The task is to find the biaxial strain in the (0001) plane at which GeTe (R3m) has a density of 5.863 g/cm³, within 0.007 g/cm³, using PBE in the unnamed plane-wave code. The choice is limited to 0, +0.75, +1.5 and +2.25 %, since runs are possible only there.

The first run, at 0 %, gives 5.903 g/cm³. So far the result is too high, and stretching a crystal usually lowers its density. The search therefore continues with +0.75 %, giving 5.858 g/cm³. That lies close enough to the target of 5.863 g/cm³, and the search stops here.